The pressure at which ZnHgS2 (P6_3mc) reaches a chosen volume per atom

Problem: find the pressure for which the volume per atom of ZnHgS2 (P6_3mc) is 23.312 Å³, within 0.080 Å³. Method: calculations with PBE, carried out in Quantum ESPRESSO. We are restricted to runs at 0, 1.5, 3 and 4.5 GPa.

At 1.5 GPa, the first calculation gives 22.787 Å³.

It is known that pressure lowers the volume per atom. Since the value so far is too low, this points the search toward 0 GPa, and that setting gives 23.358 Å³.

The search is therefore complete after two runs, with the result within the tolerance.